For 13 point defects in crystals that contain tungsten, the question is which one has a change in volume per atom of -1.400 %, give or take 0.200 %. The change in volume per atom of each candidate is calculated in turn with rev-vdW-DF2 in VASP. Earlier calculations give the distance to the site's neighbours for every candidate, as listed here.

```
candidate  crystal structure                                                                defect  mean distance to neighbours (Å)
WMo3S8                  Pmm2                                             I-doped, cell of 24 atoms                            2.804
TaWTe4                 P-6m2                                                              11.1% Sc                            2.850
NbWMo2S8                Pmm2                                            As-doped, cell of 24 atoms                            2.624
Nb2WMoS8                Pmm2                                                              12.5% Bi                            2.701
TaW3S8                  Pmm2                                            Bi-doped, cell of 24 atoms                            2.651
WMoSe4                  Pmma                                             I-doped, cell of 24 atoms                            2.789
NbWSe4                 P-6m2                                                              6.25% Bi                            3.033
WTeS                   P-6m2                                            Cl-doped, cell of 24 atoms                            2.560
NbWMo2Se8              P-6m2                                            Bi-doped, cell of 36 atoms                            2.892
W4TeSe3S4                 Pm                                                                25% Cr                            2.399
WMoTe4                 P-6m2  Ta-doped, −1.6% biaxial strain in the (0001) plane, cell of 24 atoms                            2.784
NbW3Se6S2               P3m1                                             P-doped, cell of 36 atoms                            2.423
WTeSe                  P-6m2                                                                25% Ta                            2.791
```

Guided by earlier results for point defects in crystals that contain tungsten, the search assumes that a larger distance to the site's neighbours mostly means a larger change in volume per atom. Starting with Bi-doped TaW3S8, the calculation gives 5.256 %. With the result too high, W4TeSe3S4 with 25% Cr follows, having a smaller distance to the site's neighbours of 2.399 Å. It gives -2.333 %. A straight line through the last two results puts the target at a distance to the site's neighbours of about 2.430 Å. Of the remaining candidates, P-doped NbW3Se6S2 comes nearest (2.423 Å), and it gives -0.558 %. No crystal was found. The search rule, together with the values computed so far, places the wanted distance to the site's neighbours between 2.399 Å and 2.423 Å. None of the candidates not yet computed lies in this window. For reference, the nearest result was that of P-doped NbW3Se6S2: -0.558 %.